## Determination of the pressure yielding a specified density for Cs2GePbI6 (P4/mmm)

A density of 4.5 g/cm³, within 0.1 g/cm³, was sought for Cs2GePbI6 (P4/mmm) by varying the pressure. All runs were performed with PBE in VASP 6.6.1. Calculations can be performed only at the following settings: 0, 1.5, 3 and 6 GPa.

Initially, a value of 4.9 g/cm³ was obtained at 1.5 GPa. Because pressure raises the density, a value that is too high indicates on which side the next setting should lie. Accordingly, 0 GPa was tried, with a result of 4.5 g/cm³. This lies within the tolerance, and the search was ended after two runs.